**Screening crystals of space group Cm that contain phosphorus by mean nearest-neighbour distance**

Among 9 crystals of space group Cm that contain phosphorus, the aim was a mean nearest-neighbour distance of 2.4522 Å to within 0.0020 Å. Each candidate was calculated in turn with GFN1-xTB in tblite.

Below is the mean atomic mass of each candidate, which was known before the search.

```json
[
  {"candidate": "Al4Ga2As3P2N", "mean atomic mass (u)": 46},
  {"candidate": "AlInAsP", "mean atomic mass (u)": 62},
  {"candidate": "Al4GaSbP4", "mean atomic mass (u)": 42},
  {"candidate": "Al3Ga2InAs3P3", "mean atomic mass (u)": 54},
  {"candidate": "Ga3In3As2P4", "mean atomic mass (u)": 69},
  {"candidate": "Al3GaInAs3P2", "mean atomic mass (u)": 55},
  {"candidate": "Al2Ga4As5P", "mean atomic mass (u)": 62},
  {"candidate": "Ga2In3As2P3", "mean atomic mass (u)": 73},
  {"candidate": "AlGa2InP4", "mean atomic mass (u)": 51}
]
```

For crystals of space group Cm that contain phosphorus, a higher mean atomic mass had mostly come with a larger mean nearest-neighbour distance in earlier results, so the search followed that trend.

The search began with Ga2In3As2P3, at 2.5011 Å. This was too high, so the next candidate had a lower mean atomic mass: AlInAsP, at 62 u. It gave 2.4101 Å. From a straight line through the two latest results, the target lay near a mean atomic mass of 67 u. We took Ga3In3As2P4, at 69 u, and obtained 2.4523 Å. This was the crystal being looked for, and the search ended there.